## Candidate search for a given effective electron mass among crystals of space group C2

Among 12 crystals of space group C2, one with an effective electron mass of 0.150 mₑ ± 0.030 mₑ is sought. Each candidate is calculated in turn, using PBEsol in VASP 6.6.1. For each candidate, the minimum direct gap is already available from earlier calculations. Values are listed below.

| candidate | minimum direct gap (eV) |
|---|---|
| Sn2CO6 | 1.65 |
| Si2GePbO8 | 1.97 |
| Ga5As2P3 | 1.25 |
| Mg3Zn3Ga4N8 | 1.06 |
| YSc2Ga3N6 | 1.72 |
| SnC3O8 | 2.88 |
| Si3SnO8 | 3.52 |
| Li2Ga2TeS3 | 2.49 |
| HfSiGe2O8 | 4.33 |
| Li2In2Te3S | 1.38 |
| Si2Ge3SnN8 | 2.05 |
| HfWO5 | 2.46 |

The choice relies on earlier results for crystals of space group C2: where the minimum direct gap is larger, the effective electron mass is mostly larger. The first candidate is SnC3O8, with an effective electron mass of 0.693 mₑ. A candidate with a smaller minimum direct gap should bring the value down. The next one is YSc2Ga3N6, whose minimum direct gap is 1.72 eV, and it gives 0.456 mₑ. Too high. Next is Mg3Zn3Ga4N8, with the smaller minimum direct gap of 1.06 eV, giving 0.133 mₑ. Mg3Zn3Ga4N8 meets the target of 0.150 mₑ with 0.133 mₑ, after three runs.